The question is which share of As replaced by Sb brings the mean nearest-neighbour distance of ZnAlAsSe (R3m) to 2.484 Å, within 0.004 Å. Calculations with HSE06 in the unnamed plane-wave code answer it. The set of possible settings is limited to 0, 33.3, 66.7 and 100 %.

The first run, at 0 %, gives 2.442 Å. The first setting lay at the edge of the range. The resulting value was too low. The search could only continue in one direction. It continued with 33.3 %. The value there is 2.462 Å.

A straight line through the last two results points to roughly 70 %. The next run uses 66.7 %, the nearest setting. It yields 2.486 Å. This matches the target within the tolerance. The search ends here.

For reference, each run from the steps above is listed here in sequence.

| share replaced (%) | mean nearest-neighbour distance (Å) |
|---|---|
| 0 | 2.442 |
| 33.3 | 2.462 |
| 66.7 | 2.486 |